The target is a band gap of 9.425 eV for LiAlO2 (R-3m), with an accepted deviation of 0.040 eV. The required pressure is found from a series of G0W0@PBE calculations in VASP 6.6.1. The crystal structures used here had been relaxed beforehand with PBE. Calculations can be performed only at 0, 3, 6 and 12 GPa.

The initial setting is 0 GPa, for which the calculation gives 8.940 eV. The first run was made at the extreme setting of the range, and the value obtained there was too low. Only settings on one side remain, so 6 GPa is run next. It gives 9.415 eV. With this result inside the tolerance, the search is complete after two runs.